We want the biaxial strain in the (001) plane at which Si2GeSn (Pmm2) has a maximum zone-centre phonon frequency without LO shift of 433 cm⁻¹, to within 1 cm⁻¹, and we find it with GFN1-xTB calculations in tblite 0.8.0. Results can be obtained for 0, +1, +2 and +3 % and nothing in between.

The search opens at +2 %, with a result of 441 cm⁻¹.
That lies above the target. To see which way to go, a second run is made at 0 %, and it gives 458 cm⁻¹.
The linear estimate from the last two runs is about +2.9 %. The nearest setting to that is +3 %, and the run there gives 433 cm⁻¹.
With this result inside the tolerance, the search is complete after three runs.